# Finding a wanted minimum direct gap among crystals of space group P-3m1

The aim is to find, among 13 crystals of space group P-3m1, one with a minimum direct gap of 1.1 eV ± 0.2 eV. Candidates are calculated one by one with r2SCAN+D3(BJ) in GPAW. Structures were taken from an earlier relaxation with PBE+D3(BJ). The candidates and their known mean atomic mass are listed here.

\begin{tabular}{lr}
\hline
candidate & mean atomic mass (u) \\
\hline
In2SeS & 85.17 \\
CaH2O2 & 14.82 \\
GeO2 & 34.88 \\
ZnB2I8 & 100.20 \\
CdI2 & 122.07 \\
Li2MgO2 & 14.04 \\
Sn2Se3S & 84.40 \\
MgB2H8 & 4.91 \\
Mg3H4Se5 & 39.32 \\
GaInS2 & 62.17 \\
MgAl2SnO6 & 29.30 \\
Al2SeS & 41.25 \\
MgH2O2 & 11.66 \\
\hline
\end{tabular}

Among crystals of space group P-3m1, earlier results link a higher mean atomic mass to a smaller minimum direct gap in most cases. We use this to choose.

1. The search begins with GaInS2. The calculated minimum direct gap is 1.4 eV.
2. The value is above the target, so we pick a higher mean atomic mass. Sn2Se3S has 84.40 u and gives 1.2 eV.

This is the crystal sought. The search ends after two runs.